The search covers 11 films with (100) faces. For each candidate, SIESTA calculates the ionisation energy with LDA. The target is 5.6 eV, with a tolerance of 0.2 eV.

Each candidate has a band gap from earlier calculations. These values are collected in the following table.

| candidate | crystal structure | film | band gap (eV) |
|---|---|---|---|
| GeSn(100) | Pmna | 8.6 Å, H-capped | 0.638 |
| Y3P3Se2O10(100) | – | 10 Å, Se at the surface | 1.726 |
| Ga2O3(100) | C2/m | 17.9 Å | 2.288 |
| SiSn(100) | Pmma | 4.1 Å, H-capped | 1.811 |
| Ca4SbPO(100) | I4mm | 9.1 Å | 0.635 |
| SnSiO4(100) | P-42_1m | 6.7 Å | 1.857 |
| B3PN2(100) | Imm2 | 8.3 Å | 1.527 |
| MgF2(100) | rutile | 13.9 Å | 6.394 |
| YPO4(100) | – | 10 Å, O at the surface | 4.989 |
| LiGaO2(100) | Pna2_1 | 8.1 Å | 1.958 |
| GeO2(100) | rutile | 6.7 Å | 2.086 |

Earlier results cover films with (100) faces. They show that a larger band gap mostly comes with a higher ionisation energy. The workflow uses this to pick candidates. The search begins with MgF2(100), which gives an ionisation energy of 9.4 eV. The value is too high. GeO2(100) is calculated next, because its band gap of 2.086 eV is smaller. The result is 8.6 eV. The value exceeds the target. A crystal with a smaller band gap is chosen next: Ca4SbPO(100), at 0.635 eV. It gives 2.4 eV. Fitting a straight line to the last two results gives a band gap of about 1.384 eV. Of the candidates left, B3PN2(100) is closest, with 1.527 eV. It yields 6.2 eV. This result is too high. The next candidate therefore has a smaller band gap. It is GeSn(100), with a band gap of 0.638 eV. Its result is 4.5 eV. The interval for the wanted band gap is now bounded by 0.638 eV and 1.527 eV. This interval follows from the results so far and the search rule. No untried candidate lies inside it, so the search ends here. In total, five runs were made. The nearest value came from B3PN2(100), at 6.2 eV.